# Which of the crystals of three elements has the wanted mean nearest-neighbour distance

From 13 crystals of three elements, find one with a mean nearest-neighbour distance of 1.920 Å, to within 0.040 Å. Candidates are calculated singly with r2SCAN in VASP. The table gives the known mean atomic mass of the candidates:

```
candidate          mean atomic mass (u)
Ti3Ta5C4 (P3m1)                    91.4
NbAlN2 (P3m1)                      37.0
HfSiC2 (Pmc2_1)                    57.6
Zr2MoN (P6_3/mmc)                  73.1
ZrTi2N3 (I4/mmm)                   38.2
TaNb2Sb (Ama2)                    122.1
VGe2B (P3m1)                       51.8
Ga7Sb3P4 (R3m)                     69.8
K2BrCl (C2/m)                      48.4
Ga3InB (Pm-3m)                     67.0
Ag5PdSn2 (Pmm2)                   110.4
Cu2AgPt (I4/mmm)                  107.5
Cr6GeSn (P-3m1)                    62.9
```

For crystals of three elements, earlier results suggest that a higher mean atomic mass mostly comes with a larger mean nearest-neighbour distance. The candidates are picked with this in mind. Starting with VGe2B, the result is 2.201 Å. To bring the value down, NbAlN2 is taken next, since its mean atomic mass is lower (37.0 u). The result is 1.943 Å. That matches the target of 1.920 Å, and the search stops after two runs.